Calculations with SevenNet-l3i5 in SevenNet are used to establish the pressure that gives Ni2SbAs (P-6m2) a density of 8.333 g/cm³, to within 0.020 g/cm³. Runs are limited to the following settings: 0, 2, 4, 6 and 8 GPa.

The search is begun at 0 GPa, where 8.090 g/cm³ is found. Because pressure raises the density, a value that is too low indicates on which side the search should continue. Accordingly, 2 GPa is tried next, and 8.215 g/cm³ is obtained. The last two runs, joined by a straight line, put the target at roughly 3.9 GPa. The run is made at 4 GPa, the nearest available setting, and gives 8.336 g/cm³. The tolerance is met, and no further runs are needed. In all, three runs were made.